Search among crystals with the cubic perovskite structure that contain oxygen for a given density

Which of 11 crystals with the cubic perovskite structure that contain oxygen has a density of 6.43 g/cm³, within 0.10 g/cm³? The density is calculated with r2SCAN in GPAW 26.7.0, one candidate at a time.

Known values of the mean atomic mass for all candidates:

```
candidate,mean atomic mass (u)
CrPbO3,61
BaTaO3,73
BaCeO3,65
YAlO3,33
LaCuO3,50
LaAlO3,43
NaTaO3,50
ScAlO3,24
BaRuO3,57
LaTiO3,47
AgNbO3,50
```

The search is guided by a trend seen in earlier results for crystals with the cubic perovskite structure that contain oxygen: where the mean atomic mass is higher, the density is mostly higher as well. The search starts with BaRuO3, which gives 7.29 g/cm³. The value is too high. With a lower mean atomic mass of 47 u, LaTiO3 is next and gives 6.37 g/cm³. This crystal meets the target of 6.43 g/cm³ within the tolerance and is the one that was looked for.